Calculations with PBEsol in VASP 6.6.1 are used to find the biaxial strain in the (010) plane at which Ga2O3 (C2/m) has a strain normal to the plane of -0.382 %, to within 0.090 %. Calculations are available for -1.5, -0.75, +0.75 and +1.5 % only.

The first calculation, at -0.75 %, results in 0.460 %. It is known that a crystal that is stretched in a plane usually gets thinner across it. As the current value is too high, +0.75 % is run next and gives -0.433 %.

The target is thus met within the tolerance after two runs. An interpolation between the runs gives about +0.664 % as the setting for exactly -0.382 %.